Screening crystals of space group I-4m2 for a target maximum zone-centre phonon frequency without LO shift

Target: a maximum zone-centre phonon frequency without LO shift of 192.07 cm⁻¹, within 7.00 cm⁻¹, among 9 crystals of space group I-4m2. Candidates are computed in turn with PBE+D3(BJ) in CP2K 2026.2.

Earlier calculations give the volume per atom of each candidate:

| candidate | volume per atom (Å³) |
|---|---|
| GaIn2Sb3 | 33.3 |
| ZnCd2Se3 | 26.8 |
| In2CuSbS2 | 25.4 |
| SiGe9 | 23.0 |
| Al5Sb3As2 | 26.6 |
| GeSnO4 | 12.6 |
| Al2GaAs3 | 22.9 |
| Al3SbAs2 | 24.8 |
| LaAlSe3 | 29.3 |

Since a larger volume per atom has mostly meant a lower maximum zone-centre phonon frequency without LO shift for crystals of space group I-4m2 in earlier results, the next candidate is picked by its volume per atom. First candidate: SiGe9, with a maximum zone-centre phonon frequency without LO shift of 385.69 cm⁻¹. To come down, the next choice is LaAlSe3, whose volume per atom of 29.3 Å³ is larger. It gives 337.84 cm⁻¹. This is too high. The next candidate should have a larger volume per atom. GaIn2Sb3, at 33.3 Å³, gives 187.20 cm⁻¹. That matches the target of 192.07 cm⁻¹, so this is the crystal sought, found after three runs.